Setting the band gap of SiO2 (C222_1) by biaxial strain in the (001) plane

Which biaxial strain in the (001) plane gives SiO2 (C222_1) a band gap of 7.212 eV? A deviation of up to 0.005 eV is accepted. The band gap is calculated with HSE06@PBE in GPAW 26.7.0. The geometries come from an earlier relaxation with PBE. The choice of setting is limited to -2, -1, 0, +1 and +2 %.

The first run, at −1 %, gives 7.287 eV.

The result lies above the target. Which way to move is not yet clear, so a second run follows at −2 %. It gives 7.312 eV.

Assuming a straight line through the last two runs, the target falls at about +2.0 %. The nearest setting, +2 %, gives 7.210 eV.

At +2 % we have 7.210 eV, close enough to 7.212 eV. The search ends after three runs.